The question for PdTe2 (CdI2 type) is at which biaxial strain in the (0001) plane its Fermi velocity reaches 6.58 ×10⁵ m/s, within 0.02 ×10⁵ m/s. We answer it with PBEsol calculations in GPAW 26.7.0. We can run the calculations at -1, 0, +1 and +2 % and at no other settings.

Our first run is at 0 %. It comes out at 6.72 ×10⁵ m/s. Since the result is too high and a single run gives no direction, we add a run at −1 %, which gives 6.84 ×10⁵ m/s.

From the last two runs, a linear estimate lands at about +1.2 %. The closest setting we can use is +1 %. Result: 6.59 ×10⁵ m/s. That is inside the tolerance, so the search stops here after three runs.